# Search over the biaxial strain in the (001) plane for a target Fermi velocity of FeNi2Pt (Pmmm)

The question was at which biaxial strain in the (001) plane FeNi2Pt (Pmmm) would have a Fermi velocity of 3.47 ×10⁵ m/s, to within 0.01 ×10⁵ m/s. Calculations with r2SCAN in VASP 6.6.1 were used to answer it. The crystal structures used here had been relaxed beforehand with PBEsol. Because runs were possible at -0.8, 0, +0.8 and +1.6 % only, the search was restricted to this set of settings.

The first setting tried was 0 %, and the result was 3.40 ×10⁵ m/s.

The value was below the target. Since one run could not show the direction, a second run was made at −0.8 %, which gave 3.47 ×10⁵ m/s.

Since this lay within the tolerance, no further runs were needed, and two runs had been made in total.